**The pressure at which Ca2N (R-3m) attains a prescribed c-axis product of resistivity and mean free path**

For Ca2N (R-3m), the pressure is sought at which the c-axis product of resistivity and mean free path equals 179.994 ×10⁻¹⁶ Ω m² within a tolerance of 5.000 ×10⁻¹⁶ Ω m². The calculations use PBE in VASP. At settings other than 0, 1.5, 3 and 4.5 GPa, no runs could be done.

A first run is made at 0 GPa. It gives 252.940 ×10⁻¹⁶ Ω m².

At the outermost setting the first result exceeds the target. The remaining candidates all lie on one side of it, so 3 GPa follows, with the result 182.180 ×10⁻¹⁶ Ω m². The result therefore agrees with the target of 179.994 ×10⁻¹⁶ Ω m² within the tolerance, and no further run is needed.